Among 8 crystals that contain aluminium, I searched for one with a Young's modulus of 75.6 GPa, within 9.0 GPa. The calculations used r2SCAN in VASP, one candidate per run.

Here is the formation energy of each candidate, taken from earlier calculations.

```
candidate,structure,formation energy (eV/atom)
AlGa4As5,I-4,-0.4915
Al3SbAsP,P3m1,-0.4785
GaAlN2,Cm,-1.1796
Al3Pt5,Cmmm,-0.9643
AlN,R3m,-1.6774
AlSb,wurtzite,-0.2497
Al2InSi3C3N3,P31m,-0.7391
AlGaSbAs,I2_12_12_1,-0.3725
```

Earlier results for crystals that contain aluminium show that those with a higher formation energy mostly have a lower Young's modulus. I used that to choose among the candidates.

The first candidate is Al2InSi3C3N3. Its Young's modulus comes out as 342.6 GPa.

Too high, so I picked AlSb, whose formation energy is higher at −0.2497 eV/atom. Its result is 80.1 GPa.

This is the one. The search among the crystals stops here.